At which biaxial strain in the (0001) plane does TiFe2 (P6_3/mmc) reach a density of 7.64 g/cm³, within 0.02 g/cm³? We answer this with PBEsol calculations in GPAW 26.7.0. We can run at -4.5, -3, -1.5 and 0 % only.

Starting at -1.5 %, the calculation yields 7.50 g/cm³. So far the result is too low. Given that stretching a crystal usually lowers its density, -4.5 % is the natural next step, and it gives 7.78 g/cm³.

The linear estimate from the last two runs is about -3.0 %. At -3 %, the nearest setting available, the result is 7.64 g/cm³. Since this falls within the tolerance, no further run is needed.